**Screening crystals that contain sodium for a chosen elastic constant C12**

Target: an elastic constant C12 of 49 GPa (tolerance 3 GPa) among 8 crystals that contain sodium. I run optB88-vdW in SIESTA on one candidate after another.

Earlier calculations give the following volume per atom for the candidates:

```
candidate,volume per atom (Å³)
NaPt2 (cubic Laves),18.141
NaBi (P4/mmm),29.071
Na2Zn (I4/mcm),25.203
NaNbSe2 (P6_3/mmc),20.885
NaNbO2 (P6_3/mmc),11.127
Na2O (Pn-3m),21.183
NaBr (rock salt),26.692
NaCu2 (cubic Laves),15.508
```

Among crystals that contain sodium, a larger volume per atom has mostly gone with a lower elastic constant C12 in earlier results, so I let the volume per atom guide my choice.

Run 1 is NaBi, giving 10 GPa. The result is too low. Next is Na2O, with a volume per atom of 21.183 Å³, which is smaller. It gives 33 GPa. A straight line through the last two results puts the target at a volume per atom of about 15.696 Å³. Of the candidates left, NaCu2 is nearest (15.508 Å³), and it gives 48 GPa. It matches 49 GPa within the tolerance, so this is the crystal I wanted.